# Search over pressure for a target lattice parameter c of Cr2Al (I4/mmm)

The question is which pressure brings the lattice parameter c of Cr2Al (I4/mmm) to 8.605 Å within 0.006 Å. It is answered by runs with PET-OMat-S in UPET. Results can be obtained at 0, 2, 4 and 6 GPa only.

The search begins at 4 GPa, which gives 8.576 Å. So far the value is too low. It is known that pressure usually shortens the lattice parameters. This points to 2 GPa as the next setting. The result is 8.607 Å. This is within the tolerance of the target. The search ends with two runs in total. Interpolated between the runs, the setting for exactly 8.605 Å is about 2.13 GPa.